### Finding a target minimum direct gap in crystals that contain aluminium

The task is to find, among 12 crystals that contain aluminium, a crystal with a minimum direct gap of 2.321 eV, give or take 0.100 eV. We compute the candidates one by one with HSEsol in the unnamed plane-wave code. All crystal structures had been relaxed with PBEsol before these calculations.

We already have the mean atomic mass for each crystal, listed below.

| candidate | structure | mean atomic mass (u) |
|---|---|---|
| Al2GaIn2Sb5 | R3m | 96.2 |
| ZnAlGaSe4 | I-4 | 68.3 |
| AlGa2In3P6 | C2 | 58.1 |
| Y3AlN4 | R-3m | 43.7 |
| Sc2AlGa2N5 | I-4m2 | 32.6 |
| Al2In3P5 | Imm2 | 55.3 |
| Sc3Al2InN6 | Cm | 32.3 |
| ScAl2N3 | P6_3mc | 23.5 |
| AlGaCu2Se4 | I-4 | 67.5 |
| Al2In3As5 | Imm2 | 77.3 |
| Sc3AlN4 | R-3m | 27.2 |
| ScAlGa4In2O12 | P1 | 38.6 |

Among crystals that contain aluminium, mean atomic mass and minimum direct gap mostly move in opposite directions: a higher mean atomic mass tends to mean a smaller minimum direct gap. This guides our choice. The search begins with AlGaCu2Se4. The result is 1.678 eV. Since the result is too low, the next candidate has a lower mean atomic mass: Al2In3P5, at 55.3 u, giving 2.292 eV. So Al2In3P5 is the answer, with 2.292 eV. It took two runs.